This section determines the biaxial strain in the (11-20) plane for which MnNiP (P-62m) attains a maximum atomic spin moment of 2.23 μB, to within 0.01 μB, using PBEsol calculations in VASP 6.6.1. Runs can be carried out only at -1.6, -0.8, 0, +0.8 and +1.6 %, so the answer has to be found among these settings.

The initial run is made at +1.6 % and gives 2.36 μB. The search began at one of the two extreme settings, and the value obtained there was too high. This leaves only the settings on a single side as options, and +0.8 % was run next. It gave 2.31 μB. A straight line through the last two results reaches the target at about -0.48 %. The nearest available setting is -0.8 %, which gives 2.25 μB. By a linear estimate from the two most recent runs, the target lies at about -1.33 %. The calculation at the nearest available setting, -1.6 %, gives 2.23 μB. The value now agrees with the target of 2.23 μB within the tolerance, and the search is complete after four runs.

The runs discussed so far are summarised in the table below, which keeps the order in which they were performed.

```
strain (%)	max. spin moment of an atom (μB)
1.6	2.36
0.8	2.31
-0.8	2.25
-1.6	2.23
```